For NbBiC2 (P6_3mc), the pressure that gives a density of 7.370 g/cm³, within 0.010 g/cm³, is sought with PBE+D3(BJ) calculations in GPAW. Available settings for runs: 0, 0.5, 1 and 2 GPa, and none in between.

The first run, at 2 GPa, gives 7.636 g/cm³. The current value is too high. As pressure raises the density, the search steps to 1 GPa and obtains 7.518 g/cm³. A straight line through the last two runs reaches the target at about -0.25 GPa. The nearest available setting, 0 GPa, gives 7.377 g/cm³. That meets the target of 7.370 g/cm³ within tolerance. The search stops here, after three runs.